To see at which pressure PdPtGe2 (Pmn2_1) attains a lattice parameter a of 3.6443 Å, within 0.0040 Å, we run a sequence of calculations with PBE in SIESTA. The calculations are limited to a fixed set of settings, namely 0, 2.5, 5 and 7.5 GPa, and no values in between are available.

A first run at 0 GPa yields 3.6922 Å.

The value so far is too high. Since pressure usually shortens the lattice parameters, the next setting should lie on the side this indicates, and so we take 5 GPa, which gives 3.6451 Å.

With this the target of 3.6443 Å is reached within the tolerance, and the search ends after two runs.